Here I looked for the biaxial strain in the (110) plane that gives Ag (fcc) a strain normal to the plane of 2.3 %, allowing a deviation of 0.2 %. All runs used HSE06 in the unnamed code. Keep in mind that we can only run the calculations at -1.5, -0.75, +0.75 and +1.5 %, so the answer has to be one of those settings.

At +1.5 %, the starting point, the result is -1.5 %. The current result is too low, and a crystal that is stretched in a plane usually gets thinner across it. Putting those two together, the next setting to try was +0.75 %. It gave -1.0 %.

The direction was right and the step too small, so the next run goes further, to -0.75 %, with the result 1.3 %. A linear estimate from the last two runs suggests -1.40 %. I ran the nearest available setting, -1.5 %, and got 2.4 %. That is close enough to 2.3 %, so no further runs were needed.